# Finding a crystal with a given ionisation energy among films with (110) faces

To find which of 11 films with (110) faces reaches an ionisation energy of 5.624 eV within 0.060 eV, candidates are calculated in turn with r2SCAN in VASP. Earlier calculations provide the band gap for every candidate. These values are collected in the following table.

```
candidate       crystal structure             film  band gap (eV)
CuInS2(110)                 I-42d            5.8 Å           1.21
Si3Ge(110)                   Pmma  4.1 Å, H-capped           2.89
BiVO4(110)               I4_1/amd            5.2 Å           3.63
GaSb(110)             zinc blende            8.6 Å           0.75
MgScGa(110)          half-Heusler            9.0 Å           0.28
AlN(110)              zinc blende            4.6 Å           2.08
ZnS(110)              zinc blende            5.7 Å           2.86
ZnO(110)              zinc blende            9.7 Å           1.53
CsTlICl(110)                 P4mm            6.8 Å           3.88
ReMoTe2S2(110)               Imm2           10.0 Å           0.22
CdHgS2(110)                Pmn2_1           14.6 Å           1.23
```

Previous work on films with (110) faces indicates that a larger band gap usually accompanies a higher ionisation energy. This relation helps decide which candidate to try next.

Starting with BiVO4(110), we obtain 8.033 eV. The value is above the target. The next candidate therefore has a smaller band gap: GaSb(110), at 0.75 eV, gives 4.739 eV. A straight line through the last two results puts the target at a band gap of about 1.52 eV. Of the candidates left, ZnO(110) (1.53 eV) comes nearest, and it gave 6.086 eV. A straight line through the last two results puts the target at a band gap of about 1.26 eV. Of the crystals left, CdHgS2(110) comes nearest (1.23 eV), and it gives 5.957 eV. Since the last result is too high, CuInS2(110) is chosen next for its smaller band gap of 1.21 eV. The calculation gives 5.329 eV. The closest that any computed crystal came was 5.329 eV, for CuInS2(110). The earlier results and the search rule suggest that a crystal meeting the target of 5.624 eV would have a band gap between 1.21 eV and 1.23 eV. As no untried candidate lies between these two values, the search ends at this point with no crystal found.